A target band gap among crystals of three elements

The search asks which of 10 crystals of three elements has a band gap of 0.71 eV, within 0.08 eV. The band gap is calculated with PBE in the unnamed code, one candidate at a time.

For each candidate, the mean nearest-neighbour distance is already available from earlier calculations and is collected in the table that follows.

| candidate | mean nearest-neighbour distance (Å) |
|---|---|
| Al5AsP4 (R3m) | 2.392 |
| Pt4BiSb7 (R3) | 2.716 |
| MgCd3O4 (P3m1) | 2.130 |
| CuScO2 (P6_3/mmc) | 1.912 |
| NaTaS3 (R3c) | 2.414 |
| AlInO3 (R3m) | 1.957 |
| CuAu5Sn2 (Pmm2) | 2.795 |
| KSbSe2 (P2/c) | 2.774 |
| TiCoSi (P-62m) | 2.415 |
| LiCuS (P6_3/mmc) | 2.439 |

For crystals of three elements, earlier results show that the mean nearest-neighbour distance and the band gap mostly move in opposite directions, with a larger mean nearest-neighbour distance usually meaning a smaller band gap. This pattern guided which candidates were tried.

Calculating CuAu5Sn2 first yields a band gap of 0.00 eV. The value falls short, so LiCuS is calculated next, as its mean nearest-neighbour distance of 2.439 Å is smaller. This gives 0.76 eV. This crystal is the one that was looked for, and the search stopped here.